### Finding the share of Ir replaced by Ag at which Ir (fcc) reaches a target distance to the site's neighbours

Calculations with HSE06 in the unnamed plane-wave code are used to find the share of Ir replaced by Ag at which the distance to the site's neighbours of Ir (fcc) equals 2.704 Å within 0.003 Å. The choice is limited to 0, 1.85, 3.7 and 6.25 %, since calculations are possible at these settings and at no others.

The first run, at 6.25 %, gives 2.762 Å. The search began at the limit of the available settings, and the result there was too high. With only one direction left open, the next run took 1.85 % and returned 2.751 Å. The step helped but fell short. Further on, at 0 %, the result is 2.705 Å. This is within the tolerance. The search is complete after three runs.